Among 11 crystals that contain niobium, one with a formation energy of -0.6174 eV/atom, within 0.1000 eV/atom, was sought. Candidates were calculated one after another with PBEsol in the unnamed code.

Earlier calculations had already given the mean nearest-neighbour distance for every candidate. These values are shown in the table.

```
candidate    structure  mean nearest-neighbour distance (Å)
HfNb2C3          P-3m1                                 2.24
TiNb3O8           P2/m                                 1.99
LiNb2O5           Cmmm                                 2.06
ScNbPb2O6        Fm-3m                                 2.16
Nb3Al3N8            Pm                                 1.89
Ba2NbBiO6       P4/mmm                                 2.24
SrNb6O16          Amm2                                 1.96
Rb2KTa2NbO9       P3m1                                 2.11
TaNbGe2          P-6m2                                 2.53
TiNbSi3Ge         C222                                 2.56
TaNb2In           P2/m                                 2.77
```

Among crystals that contain niobium, a larger mean nearest-neighbour distance had mostly gone with a higher formation energy in earlier results. The search used this as a guide, within crystals that contain niobium only. The first calculation, for Nb3Al3N8, returned -0.9556 eV/atom. Since the value fell short of the target, SrNb6O16 was chosen for its larger mean nearest-neighbour distance of 1.96 Å. Its result was -2.7883 eV/atom. SrNb6O16 did not follow the rule of thumb: its result moved away from the target. Factors besides the mean nearest-neighbour distance played a part, and further candidates were calculated. Since the value fell short of the target, TiNbSi3Ge was chosen for its larger mean nearest-neighbour distance of 2.56 Å. Its result was -0.6040 eV/atom. This was the crystal sought, and the search for -0.6174 eV/atom ended after three runs.